For InSb (zinc blende), the question is which pressure gives a mean nearest-neighbour distance of 2.7216 Å, within 0.0060 Å. Calculations with PBEsol, run in VASP 6.6.1, are used to answer it. The runs were limited to 0, 2, 4, 6 and 8 GPa, and any answer has to be chosen from among these settings.

At 8 GPa, the starting point, the result is 2.6991 Å.

The value so far is too low. Since pressure usually brings the atoms closer together, the next setting to try is 6 GPa, which gives 2.7234 Å.

This is close enough to 2.7216 Å to stop, after two runs in total.

If one interpolates between the calculated points, 2.7216 Å itself would be reached near 6.15 GPa.